The aim is to find, among 13 crystals that contain magnesium, one with a volume per atom of 23.82 Å³, within a tolerance of 0.70 Å³. The calculations use r2SCAN in VASP and are done one candidate at a time. Before the search, we already know the mean atomic mass of each candidate, as listed below.

\begin{tabular}{lr}
\hline
candidate & mean atomic mass (u) \\
\hline
MgSnO2 (Imma) & 43.75 \\
MgCdCu2O4 (Pm) & 40.98 \\
MgHfN2 (I4\_1/amd) & 57.70 \\
LiMgN (half-Heusler) & 15.08 \\
MgGeN2 (P3m1) & 31.24 \\
LaLuMgO4 (I4mm) & 57.45 \\
MgZrS3 (Cm) & 42.34 \\
LaMgAlO4 (Aem2) & 36.31 \\
Mg7HgTe8 (Pm) & 86.97 \\
RbMgCl3 (P6\_3/mmc) & 43.22 \\
MgB (P6\_3/mmc) & 17.56 \\
MgPb3Se4 (Pm-3m) & 120.22 \\
Mg2ZnCd2Se2S3 (Cm) & 59.29 \\
\hline
\end{tabular}

The choice is guided by what earlier results show for crystals that contain magnesium: where the mean atomic mass is higher, the volume per atom is mostly larger as well.

Starting with MgPb3Se4, we obtain 27.70 Å³.

The value is too high, which points to a lower mean atomic mass. The next choice, Mg7HgTe8 at 86.97 u, yields 33.93 Å³.

This did not go as the rule of thumb suggested: Mg7HgTe8 is further from the target. The mean atomic mass is only part of the picture, so we continue. Since the result exceeds the target, the next choice is MgSnO2, whose mean atomic mass of 43.75 u is lower. It yields 16.89 Å³.

The last two results, joined by a straight line, suggest a mean atomic mass of about 61.33 u. Among those left, Mg2ZnCd2Se2S3 (59.29 u) is closest. The result is 24.28 Å³.

This crystal is the one the search was for. It took four runs to find it.